# Selecting among crystals that contain silicon by minimum direct gap

A minimum direct gap of 0.57 eV, to within 0.10 eV, is sought among 12 crystals that contain silicon. Each candidate in turn is calculated with revTPSS in VASP 6.6.1. All crystal structures were relaxed beforehand with LDA.

Known values of mean atomic mass for the candidates are as follows.

\begin{tabular}{lr}
\hline
candidate & mean atomic mass (u) \\
\hline
Hf2SiN4 (Pm) & 63 \\
ZnSiN2 (R3m) & 30 \\
Mg2SiGeN4 (P2\_1) & 26 \\
Zr3Si3N8 (R3) & 34 \\
Zn2SiGeN4 (P2\_1) & 36 \\
SiSn (R-3m) & 73 \\
SiGeO4 (Cmmm) & 27 \\
Hf3Si3N8 (R3) & 52 \\
Si3SnO8 (P3m1) & 28 \\
SnSiO4 (C2) & 35 \\
La2Si3O9 (P6\_3/m) & 36 \\
Zr2SiN4 (Pm) & 38 \\
\hline
\end{tabular}

Among crystals that contain silicon, a higher mean atomic mass has mostly gone with a smaller minimum direct gap in earlier results, and the choice of candidates is guided by this. For La2Si3O9, the first candidate, the minimum direct gap comes out at 4.84 eV. The result is above the target, which points to a crystal with a higher mean atomic mass. SiSn, whose mean atomic mass is 73 u, gives 0.57 eV. This crystal matches the target within the tolerance and is the one sought.